## Searching crystals that contain magnesium for a target band gap

Which of these 10 crystals that contain magnesium has a band gap of 0.601 eV, give or take 0.100 eV? We go through them one by one, computing the band gap with PBEsol in VASP 6.6.1.

Here is the mean atomic mass for each candidate, known before we start:

\begin{tabular}{lrr}
\hline
candidate & structure & mean atomic mass (u) \\
\hline
Mg2ZrSiO6 & Pmm2 & 26.4 \\
MgSn2PbTe4 & Cmmm & 122.4 \\
MgCd2HgSe2S2 & Pm & 84.0 \\
MgZnSe2 & Pmc2\_1 & 61.9 \\
MgPd2Sn2 & P4/nmm & 94.9 \\
MgCd6Hg5Te6S6 & P31m & 110.8 \\
Mg2CuO3 & P-3m1 & 26.7 \\
Mg6CdO7 & R-3m & 26.4 \\
MgSc2PbO6 & Imm2 & 41.7 \\
Mg3NCl3 & Pm-3m & 27.6 \\
\hline
\end{tabular}

Earlier results for crystals that contain magnesium show that a higher mean atomic mass mostly goes with a smaller band gap, and we use that to pick the next candidate.

The first calculation is for Mg2ZrSiO6, and the result is 2.334 eV. The result is too high, so a crystal with a higher mean atomic mass comes next: MgCd2HgSe2S2, with a mean atomic mass of 84.0 u. It gives 0.660 eV. So the search stops here, since this crystal is the one we were after, found after two runs.